Here the question is at what share of Ir replaced by Rh the density of states near the Fermi level of Ir (fcc) comes to 1.356 states/eV per atom within 0.020 states/eV per atom, and it is answered by PBEsol calculations run in VASP 6.6.1. Only the settings 0, 25, 50, 75 and 100 % were accessible in the calculations.

At 50 %, the initial value is 1.153 states/eV per atom.

This is below the target, and since a single run does not show which direction to take, a second run follows at 100 %, giving 1.348 states/eV per atom.

Since this is within the tolerance, no further runs are needed, and the search is complete after two runs.